The task is to pick, from 12 crystals that contain indium, a crystal whose minimum direct gap is 0.85 eV, within 0.08 eV. The minimum direct gap is computed with r2SCAN in VASP, one candidate after another. The atomic positions and cell shapes were taken from a prior PBE relaxation.

Here is the mean atomic mass of every candidate, which is already available.

```
candidate,mean atomic mass (u)
CsZr2InO6 (P4/mmm),52.6
ZnIn2SiO6 (R-3),41.9
TaInO4 (Cmmm),60.0
Al2GaIn2N5 (R3m),42.3
In5AsP4 (I-4m2),77.3
Sc4In3N7 (R3m),44.5
AlGa2InSb4 (P-4m2),96.0
Y2GaInN4 (Cm),52.3
CsTi2InO6 (P4/mmm),43.9
In5As3P2 (R3m),86.1
Y2ScInN4 (R-3m),49.2
CsHf2InO6 (P4/mmm),70.1
```

Among crystals that contain indium, the earlier results show a trend: a higher mean atomic mass mostly comes with a smaller minimum direct gap. This tells us where to look.

1. For the first calculation I took In5AsP4. The result is 0.64 eV.
2. Since the result is too low, I moved to a crystal with a lower mean atomic mass, namely CsHf2InO6 (70.1 u), which gives 0.87 eV.

This crystal matches the target within tolerance, which ends the search.